## Finding the biaxial strain in the (0001) plane that gives VPtSnSe6 (P3m1) the wanted maximum atomic spin moment

The goal is a maximum atomic spin moment of 1.761 μB for VPtSnSe6 (P3m1), within 0.006 μB. We change the biaxial strain in the (0001) plane and calculate the maximum atomic spin moment with r2SCAN, using VASP 6.6.1. Structure relaxation was a separate step. It used another method, rev-vdW-DF2. Pick the setting from this list: -1, 0, +1 and +2 %. Other values cannot be run.

At 0 %, the first run gives 1.687 μB. The result is below the target. To find the direction, we run at -1 %. This gives 1.647 μB. We draw a straight line through the last two results. It meets the target at about +1.8 %. We run at +2 %, the closest setting we have, and get 1.758 μB. The result is within the tolerance. The search is done.